**Target band gap for MoSeS (P6_3mc): a search over biaxial strain in the (0001) plane**

The aim is to find the biaxial strain in the (0001) plane at which MoSeS (P6_3mc) has a band gap of 0.739 eV, to within 0.006 eV. I use rev-vdW-DF2 in VASP. Runs are available at -1, 0, +1 and +2 % and at no other settings.

My first run is at +1 %. It gives 0.727 eV.

That is too low, and one run does not show which way to go, so I try 0 %. It gives 0.755 eV. I found no setting that works. The target of 0.739 eV lies between the results for 0 % and +1 %, which are neighbours in the list, yet both miss the tolerance. Closest: +1 %, with 0.727 eV. Linear interpolation puts the target near +0.6 %.